**Looking among crystals of space group R-3c for one with a given maximum zone-centre phonon frequency without LO shift**

The question is which of 13 crystals of space group R-3c has a maximum zone-centre phonon frequency without LO shift of 1246.8 cm⁻¹, within 30.0 cm⁻¹. The maximum zone-centre phonon frequency without LO shift is calculated with PBE in the unnamed code, one candidate at a time. The table below lists the mean nearest-neighbour distance of each candidate, as known from earlier calculations.

| candidate | mean nearest-neighbour distance (Å) |
|---|---|
| CdCO3 | 1.504 |
| Ga2S3 | 2.415 |
| ScBiO3 | 2.152 |
| LaGaO3 | 2.086 |
| ScAlO3 | 1.929 |
| Ga2O3 | 1.952 |
| ScInO3 | 2.072 |
| LaLuO3 | 2.238 |
| Gd2O3 | 2.287 |
| AlGaO3 | 1.859 |
| YAlO3 | 1.976 |
| NaNO3 | 1.500 |
| ScGaO3 | 1.882 |

Among crystals of space group R-3c, a larger mean nearest-neighbour distance mostly goes with a lower maximum zone-centre phonon frequency without LO shift, at least in earlier results. That is a useful guide here. A first run on Gd2O3 yields 544.6 cm⁻¹. Too low. Moving to a smaller mean nearest-neighbour distance, the next candidate is CdCO3 at 1.504 Å, giving 1351.0 cm⁻¹. Since the result is above the target, I picked AlGaO3, with a larger mean nearest-neighbour distance of 1.859 Å, and got 690.9 cm⁻¹. Unfortunately the search came up empty. What I have so far, combined with the rule used to pick candidates, says the wanted mean nearest-neighbour distance lies between 1.504 Å and 1.859 Å. None of the untried candidates falls in that range. Closest was CdCO3, at 1351.0 cm⁻¹.